Among 10 crystals that contain zinc, a crystal with a shear modulus of 14.67 GPa, within 0.80 GPa, is sought. Each shear modulus comes from a PET-OMAD-S calculation in UPET 0.3.1, done one candidate after another. For the candidates, earlier calculations provide the volume per atom listed here.

| candidate | structure | volume per atom (Å³) |
|---|---|---|
| Zn4Te2SeS | P3m1 | 24.327 |
| ZnCdHgSe3 | Imm2 | 26.290 |
| ZnCdO2 | R3m | 13.813 |
| MgZnCd2S4 | P3m1 | 22.762 |
| ZnCd4Se4S | Cm | 26.115 |
| ZnAl2Se4 | spinel | 20.979 |
| MgZnTe2 | P3m1 | 30.615 |
| Li2Zn2AsP | P-4m2 | 16.048 |
| ZnIn | C2/m | 20.285 |
| YZn | CsCl type | 21.827 |

The choice is guided by earlier results for crystals that contain zinc: those with a larger volume per atom mostly have a lower shear modulus. First, Li2Zn2AsP is calculated, giving 47.07 GPa. Too high. Next comes ZnCdHgSe3, whose volume per atom is larger at 26.290 Å³, and it gives 18.23 GPa. Since the result is too high, MgZnTe2 is chosen for its larger volume per atom (30.615 Å³). It gives 15.44 GPa. With the target of 14.67 GPa met within the tolerance, this crystal is the one that was looked for.